To find the biaxial strain in the (100) plane at which AuHO (Aem2) has a density of 9.628 g/cm³ (within 0.010 g/cm³), calculations were run with PBE+D3(BJ) using VASP. The data set contains runs for -2.4, -1.6, -0.8 and 0 %, and for no other settings.

The first setting tried is 0 %, and the result is 9.438 g/cm³. Because stretching a crystal usually lowers its density, a value that is too low tells us which side to search next. The next setting is −0.8 %, with a result of 9.532 g/cm³. The last two runs define a straight line that meets the target at about −1.62 %. The nearest setting available is −1.6 %, where the calculation gives 9.622 g/cm³. Since this falls within the tolerance, the search is complete.